Finding a target shear modulus among crystals of two elements

Target: a shear modulus of 32 GPa, within 3 GPa, among 12 crystals of two elements. Calculations are RPBE in the unnamed plane-wave code, one candidate per run. I collected the volume per atom of the candidates from earlier calculations:

```
candidate,structure,volume per atom (Å³)
AlAs,zinc blende,24.034
SiGe,zinc blende,22.443
InAs,zinc blende,30.596
GaAs,zinc blende,24.438
LaAs,zinc blende,40.583
ZrO2,Pca2_1,11.897
BAs,zinc blende,14.184
LaAs,P6_3/mmc,37.163
LaAs,rock salt,30.495
ZrO2,P4_2/mnm,13.331
ZrO2,I4_1/amd,14.846
LaAs,NiAs type,31.493
```

Among crystals of two elements, a larger volume per atom has mostly gone with a lower shear modulus in earlier results, so I let that guide the choice.

For BAs, the first candidate, the result is 123 GPa. Above target. Next candidate: LaAs (zinc blende), volume per atom 40.583 Å³, which is larger. It gives 5 GPa. By a straight line through the last two points, the target lies at a volume per atom of about 34.543 Å³. Of the candidates left, LaAs (P6_3/mmc) is closest with 37.163 Å³. It gives 13 GPa. A straight line through the last two results puts the target at a volume per atom of about 29.040 Å³. Among those left, LaAs (rock salt) comes nearest (30.495 Å³), and it gives 38 GPa. Linear estimate: volume per atom about 32.095 Å³. Nearest remaining: LaAs (NiAs type), 31.493 Å³. Result: 31 GPa. That matches 32 GPa within tolerance, so I have my crystal.